# Search of films that contain magnesium by ionisation energy

Which of 14 films that contain magnesium has an ionisation energy of 6.929 eV, within 0.100 eV? The ionisation energy is calculated for one candidate at a time, with PBEsol in VASP 6.6.1.

The table below gives the band gap for each candidate. The values come from earlier calculations.

```
candidate,crystal structure,film,band gap (eV)
Mg2Sn3O8(100),C2/m,9.9 Å,2.64
Mg2Si(111),antifluorite,7.3 Å,0.66
MgZn2Se3(11-20),P3m1,6.1 Å,2.16
Mg2Ge(111),antifluorite,7.4 Å,0.66
MgZnBeP2(11-20),–,"8 Å, Be at the surface",1.19
Mg2ZnHgSe4(010),Cm,10.5 Å,1.66
Mg3Zn2O5(110),I4/mmm,6.4 Å,1.73
MgZn5O6(10-10),P31m,14.6 Å,1.36
Mg2AsI(11-20),R3m,11.0 Å,1.19
Mg2TiSiO6(100),–,"10 Å, Ti at the surface",3.02
MgSiAs2(110),I-42d,4.2 Å,1.11
Mg2Be4P3N(010),Cm,7.0 Å,1.39
MgCd3Se2S2(010),Cm,6.3 Å,1.90
Mg5Zn2O7(001),C2/m,13.2 Å,2.00
```

We choose by band gap. For films that contain magnesium, a larger band gap has mostly gone with a higher ionisation energy.

1. We begin with MgZnBeP2(11-20) and get 4.937 eV.
2. The result is below the target. We pick a crystal with a larger band gap. This is Mg2Sn3O8(100), at 2.64 eV. It gives 6.518 eV.
3. The last two results give a straight line. The target lies at a band gap of about 3.02 eV. Of the candidates left, Mg2TiSiO6(100) is closest (3.02 eV). It gives 6.869 eV.

So this is the crystal we wanted. It meets 6.929 eV.